### Formation energy as a selection criterion for crystals that contain yttrium

Among 11 crystals that contain yttrium, which one has a formation energy of −1.06 eV/atom, to within 0.10 eV/atom? Candidates are calculated one after the other with PBE in VASP.

The mean atomic mass is already known for each candidate and is listed in the following table.

```
candidate,structure,mean atomic mass (u)
LiY3Cd2Pd2,R-3m,88.91
YCrO3,R-3c,37.78
YAl4N5,R-3m,26.69
LaYCo4P4,C2/m,58.74
Y3Fe3Bi4,Fdd2,127.02
YTaPb2O6,Amm2,78.03
YAlRu3Si,P6_3/mmc,74.53
YCoSn4,Cmmm,103.78
Y4Ga6CoPt6,Im-3m,117.85
LuY2Fe3Ge6,Cmmm,79.67
La2LuYO6,Pm,63.77
```

The selection of candidates is guided by earlier results for crystals that contain yttrium, in which a higher mean atomic mass mostly goes with a higher formation energy.

The search begins with YCrO3. Its formation energy is calculated to be −2.77 eV/atom. Since the result falls short of the target, the next candidate should have a higher mean atomic mass. LiY3Cd2Pd2, at 88.91 u, is selected and yields −0.30 eV/atom. The straight line through the two latest results reaches the target at a mean atomic mass near 73.18 u. YAlRu3Si, whose mean atomic mass of 74.53 u is the closest among those left, gives −0.51 eV/atom. As the result is too high, a candidate with a lower mean atomic mass is taken next. For LaYCo4P4 (58.74 u), the calculation gives −1.01 eV/atom. The target of −1.06 eV/atom is met by LaYCo4P4, which gives −1.01 eV/atom. In total, four runs were required.